Among 12 films with (001) faces that contain oxygen, one with a surface energy of 1.91 J/m², within 0.06 J/m², was sought. Candidates were calculated one after another with rigid-ion Morse, using LAMMPS. The following table lists the mean nearest-neighbour distance of every candidate, as obtained in earlier calculations.

| candidate | crystal structure | film | mean nearest-neighbour distance (Å) |
|---|---|---|---|
| Ba2MnO3(001) | C2/c | 6.3 Å | 2.249 |
| SrMgO2(001) | Pnma | 10.8 Å | 2.101 |
| MgO(001) | rock salt | 10.4 Å | 2.116 |
| LiAlO2(001) | P4_12_12 | 6.3 Å | 1.728 |
| TiGeO4(001) | P2_1/c | 9.8 Å | 1.852 |
| Al2O3(001) | C2/m | 10.9 Å | 1.715 |
| CaO(001) | rock salt | 7.2 Å | 2.387 |
| Si2SnO6(001) | C2/c | 10.2 Å | 1.665 |
| GeO2(001) | Pbcn | 4.8 Å | 1.724 |
| ZnSnO3(001) | C2/m | 11.8 Å | 1.957 |
| SrO(001) | rock salt | 7.7 Å | 2.573 |
| MnO(001) | rock salt | 8.9 Å | 2.219 |

The search was guided by a trend seen earlier for films with (001) faces that contain oxygen: where the mean nearest-neighbour distance was larger, the surface energy was mostly lower. First, Ba2MnO3(001) was taken, giving a surface energy of 0.89 J/m². The result was too low, so a crystal with a smaller mean nearest-neighbour distance was taken next: LiAlO2(001), whose mean nearest-neighbour distance is 1.728 Å. It gave 1.98 J/m². Too high. The search moved to a larger mean nearest-neighbour distance and chose TiGeO4(001), at 1.852 Å, which gave 1.92 J/m². As this crystal met the target of 1.91 J/m², it was taken as the result of the search.